Here there are 11 crystals of four elements, and the goal is the one whose formation energy comes to −0.500 eV/atom, within 0.100 eV/atom. Each candidate is calculated separately with r2SCAN+rVV10, using the unnamed plane-wave code. We already know the mean atomic mass of all the candidates:

```
candidate           mean atomic mass (u)
Pt2Mo2Te7Se (Pm)                   129.5
TaNbH2O6 (R-3)                      37.2
CuAuSn6Bi2 (C2)                    139.1
MgZnGe2O6 (R3)                      33.1
Pb4Te2SeS (P4/mmm)                 149.4
LaScGa2O6 (I-42m)                   41.9
Ti2VSe2S4 (P3m1)                    48.1
KZr2BiO6 (I-42m)                    52.7
BaSrNi6O8 (Immm)                    44.1
TaNbAl2O8 (Cm)                      38.0
YAlBN3 (P3m1)                       28.1
```

What guides the choice is a trend in earlier results for crystals of four elements: where the mean atomic mass is higher, the formation energy is mostly higher too. The first calculation is for KZr2BiO6, and the result is −2.843 eV/atom. Since that is too low, Pb4Te2SeS, with a higher mean atomic mass of 149.4 u, is next. Result: −0.535 eV/atom. With that result, close to −0.500 eV/atom, this crystal is the one the search was looking for.